### Finding the shear strain between [001] and [110] that gives ZnTe (zinc blende) the wanted band gap

At which shear strain between [001] and [110] does the band gap of ZnTe (zinc blende) reach 2.236 eV, within 0.009 eV? We answer this with DD-RSH-CAM calculations in VASP. All structures come from a prior relaxation with r2SCAN. Only 0, +1.5, +3 and +4.5 % are available as settings for the runs.

The first run, at 0 %, gives 2.414 eV. We begin at the edge of the range and get a value that is too high. This leaves one direction open, so we continue with +3 % and obtain 2.302 eV. The linear estimate from the last two runs points to about +4.8 %, so we run the nearest setting, +4.5 %, and get 2.237 eV. That is within the tolerance, so no further runs are needed.